Here the search is over 12 films that contain aluminium for a surface energy of 0.91 J/m², allowing 0.03 J/m². The calculations are done one at a time with HSE06 in VASP 6.6.1. Here is the mean nearest-neighbour distance for each candidate, taken from earlier calculations:

<table>
<tr><th>candidate</th><th>crystal structure</th><th>film</th><th>mean nearest-neighbour distance (Å)</th></tr>
<tr><td>ZnAlSbTe(11-20)</td><td>R3m</td><td>4.3 Å</td><td>2.6031</td></tr>
<tr><td>AlGa2As2P(010)</td><td>Imm2</td><td>11.9 Å</td><td>2.3870</td></tr>
<tr><td>AlCdAsSe(11-20)</td><td>R3m</td><td>6.2 Å</td><td>2.4510</td></tr>
<tr><td>AlBPN(11-20)</td><td>P3m1</td><td>9.5 Å</td><td>1.7119</td></tr>
<tr><td>Al4Sb2AsP(010)</td><td>Cm</td><td>4.1 Å</td><td>2.4078</td></tr>
<tr><td>AlInAs2(11-20)</td><td>P3m1</td><td>12.4 Å</td><td>2.4886</td></tr>
<tr><td>Al3Ga3Sb2As3P(010)</td><td>Cm</td><td>12.3 Å</td><td>2.4471</td></tr>
<tr><td>CaAl2O4(010)</td><td>P2_1/m</td><td>3.8 Å</td><td>1.9153</td></tr>
<tr><td>AlInP2(110)</td><td>I-42d</td><td>8.0 Å</td><td>2.3838</td></tr>
<tr><td>InAlN2(010)</td><td>Pna2_1</td><td>10.0 Å</td><td>1.9106</td></tr>
<tr><td>Al2AsP(100)</td><td>Pmn2_1</td><td>7.9 Å</td><td>2.3503</td></tr>
<tr><td>Al4GaAsP4(010)</td><td>Cm</td><td>7.8 Å</td><td>2.3402</td></tr>
</table>

In films that contain aluminium, the mean nearest-neighbour distance and surface energy have tended to move in opposite directions in earlier results: a larger mean nearest-neighbour distance mostly means a lower surface energy. That guides the search. Starting with InAlN2(010), the calculated surface energy is 1.88 J/m². Since the result is too high, I moved to a crystal with a larger mean nearest-neighbour distance, namely ZnAlSbTe(11-20) (2.6031 Å), which gives 0.37 J/m². The linear estimate from the last two results is a mean nearest-neighbour distance of roughly 2.3555 Å. Al2AsP(100), with 2.3503 Å, is the closest of those left, and its result is 0.79 J/m². From a straight line through the two most recent results, the target should sit at a mean nearest-neighbour distance of about 2.2781 Å. The best match left is Al4GaAsP4(010) at 2.3402 Å, giving 0.91 J/m². So this is the one, and the search ends after four runs.